This entry tracks a search for the pressure that brings the volume per atom of GaInO3 (P6_3/mmc) to 11.090 Å³, within 0.020 Å³, using PET-MAD-S 1.6+D3(BJ) calculations in UPET 0.3.1. Bear in mind that we can only look at 0, 3, 6 and 9 GPa, since those are the settings for which runs can be done here.

Starting from 0 GPa, the first result is 11.407 Å³.
The value so far is too high. Since pressure lowers the volume per atom, the next setting to try is 6 GPa, which gives 11.084 Å³.
That is close enough to the target of 11.090 Å³, and the search ends.
An interpolation between the runs puts the point where the value equals 11.090 Å³ at about 5.89 GPa.